Objective: identify which of 11 crystals that contain phosphorus has a minimum direct gap of 0.837 eV, within 0.100 eV. The minimum direct gap is calculated with HSE06@PBE in GPAW, one candidate at a time. Before these calculations, all structures had been relaxed with PBEsol. For guidance, the already known mean atomic mass of the candidates is tabulated below.

| candidate | structure | mean atomic mass (u) |
|---|---|---|
| AlGa2In3As3P3 | Cm | 69.0 |
| Al4Ga4SbP7 | Pm | 45.3 |
| BP | zinc blende | 20.9 |
| TaNbP2O8 | Pm | 38.6 |
| AlGaIn2P4 | P3m1 | 56.3 |
| SrLiP | P6_3/mmc | 41.8 |
| LiGePO4 | I-4 | 24.9 |
| NaCdP | P6_3mc | 55.5 |
| AlGa5P6 | R3 | 46.8 |
| Li16TaNbP8O | R3 | 24.0 |
| Al2B2AsP3 | Amm2 | 30.4 |

Guide for crystals that contain phosphorus: a higher mean atomic mass mostly means a smaller minimum direct gap, according to earlier results.

1. The search starts with Al4Ga4SbP7, which gives 1.212 eV.
2. To bring the value down, a crystal with a higher mean atomic mass is taken: NaCdP, at 55.5 u. Its result is 0.786 eV.

The target of 0.837 eV is met by this crystal, and the search stops here.